### Which biaxial strain in the (0001) plane gives Na2SeO3 (P321) the required mean nearest-neighbour distance

PET-OMat-S calculations in UPET 0.3.1 locate the biaxial strain in the (0001) plane that gives Na2SeO3 (P321) a mean nearest-neighbour distance of 1.966 Å, within 0.001 Å. The setup permits calculations at 0, +0.75, +1.5 and +2.25 % and at no other settings.

A first calculation at +1.5 % returns 1.979 Å. The current result is too high, and stretching a crystal usually moves its atoms apart. The search therefore tries 0 % next and obtains 1.966 Å. The result lies within the tolerance, which ends the search after two runs.